Finding the pressure that gives CeRuPO (P4/nmm) its target net spin moment per atom

This search fixes the pressure for which CeRuPO (P4/nmm) reaches a net spin moment per atom of 0.079 μB, give or take 0.006 μB. Calculations: LDA, VASP. We can run the calculations only at 0, 5, 10, 15 and 20 GPa.

Starting point 0 GPa. Result: 0.120 μB. The value from the first run, at an end of the range, is too high. The search therefore continues on the remaining side with 10 GPa, and the result is 0.081 μB. That lies close enough to 0.079 μB, and the search ends after two runs.